Search over pressure for a chosen mean nearest-neighbour distance of B5As3N2 (Imm2)

The mean nearest-neighbour distance of B5As3N2 (Imm2) depends on the pressure, and PET-OMat-S runs in UPET are used to find where it reaches 1.731 Å, within 0.002 Å. Only the settings 0, 4, 8, 12 and 16 GPa are supported for runs.

Starting at 0 GPa, the run returns 1.764 Å. It is known that pressure usually brings the atoms closer together. As the value so far is too high, 8 GPa is the appropriate next setting. It yields 1.741 Å. Drawing a straight line through the last two results puts the target near 11.5 GPa. The next run uses 12 GPa and gives 1.731 Å. The result matches the target 1.731 Å within the tolerance, so no further runs are needed.